The task is to find which of 13 crystals that contain zinc has a band gap of 1.117 eV, within 0.100 eV. The band gap is calculated for one candidate at a time, with LDA in GPAW 26.7.0. All structures had been relaxed with HSE06 before the properties were calculated with a different method. For each candidate, the mean atomic mass is known in advance, as the following table shows.

| candidate | mean atomic mass (u) |
|---|---|
| ZnGaCuS3 (Cm) | 49 |
| ZnSiSbAs (Pc) | 73 |
| ZnS (rock salt) | 49 |
| Mg2ZnAs2 (P3m1) | 53 |
| ZnGa2O4 (spinel) | 38 |
| ZnS (wurtzite) | 49 |
| ZnSiSbAs (I2_12_12_1) | 73 |
| ZnAlSbTe (R3m) | 85 |
| ZnCuAgSnSe4 (P1) | 84 |
| ZnSiSbAs (C2) | 73 |
| ZnSiAsP (P-4) | 50 |
| ZnCuAgSnSe4 (I-4) | 84 |
| HfZn2SiO6 (R3) | 43 |

Within crystals that contain zinc, those with a higher mean atomic mass have in earlier results mostly shown a smaller band gap, so the mean atomic mass serves as a guide when choosing among the candidates.

For the first candidate, ZnAlSbTe, the calculation gives 0.983 eV.

As this falls short, the next choice is ZnCuAgSnSe4 (I-4), whose mean atomic mass of 84 u is lower, and its result is 0.000 eV.

The result for ZnCuAgSnSe4 (I-4) moved away from the target, against the rule of thumb, so the mean atomic mass is not all that counts. The search continues nonetheless. Since the result is below the target, we turn to a crystal with a lower mean atomic mass, namely ZnSiSbAs (Pc) (73 u). It gives 0.422 eV.

On a straight line through the last two points, the target corresponds to a mean atomic mass of about 55 u. We therefore take Mg2ZnAs2, whose mean atomic mass of 53 u is the closest left, and obtain 0.361 eV.

This goes against the rule of thumb, since Mg2ZnAs2 lands further from the target. Other things than the mean atomic mass matter too, and the search carries on. Since the result is below the target, we turn to a crystal with a lower mean atomic mass, namely HfZn2SiO6 (43 u). It gives 3.411 eV.

The linear estimate from the last two results is a mean atomic mass of roughly 51 u. Among those left, ZnSiAsP, at 50 u, is nearest, and its calculation gives 1.125 eV.

This crystal satisfies the target of 1.117 eV, which ends the search.